Which of 12 crystals that contain zirconium has a Young's modulus of 254.1 GPa, within 10.0 GPa? Candidates are calculated one at a time with SevenNet-l3i5 in SevenNet. Each candidate's volume per atom, as obtained in earlier calculations, is given here.

| candidate | volume per atom (Å³) |
|---|---|
| Ba2SrZr3O9 (Amm2) | 15.2 |
| ZrNbC2 (P4/nmm) | 12.3 |
| Zr4Nb2CN5 (Pm) | 12.0 |
| ZrCrAgSe4 (P2/m) | 23.8 |
| Zr4Ta3VC4N4 (P3m1) | 12.0 |
| Zr2CuPt (P4/mmm) | 18.2 |
| ZrTa2CN2 (Cm) | 12.6 |
| ZrSi2SnO8 (I-4m2) | 11.2 |
| Zr3Hf2Ti3N8 (P2/m) | 11.2 |
| Ba3Zr2HfO9 (P-3m1) | 15.2 |
| Zr3HfNbN5 (Imm2) | 11.9 |
| CaSc2ZrO6 (R3) | 12.9 |

Within crystals that contain zirconium, candidates with a larger volume per atom have mostly shown a lower Young's modulus in earlier results, which directs the selection.

Run 1: Zr2CuPt, giving 76.1 GPa.

Since the value is too low, the next candidate is Zr3HfNbN5, whose volume per atom is smaller (11.9 Å³). Result: 293.0 GPa.

A straight line through the last two results puts the target at a volume per atom of about 13.0 Å³. Of the remaining candidates, CaSc2ZrO6 comes nearest (12.9 Å³) and gives 172.8 GPa.

Linear estimate: volume per atom of about 12.2 Å³. Nearest remaining candidate: ZrNbC2 (12.3 Å³), giving 386.1 GPa.

This is too high, so the next candidate has a larger volume per atom: ZrTa2CN2, with 12.6 Å³. It gives 255.4 GPa.

The crystal therefore meets the target 254.1 GPa, which completes the search.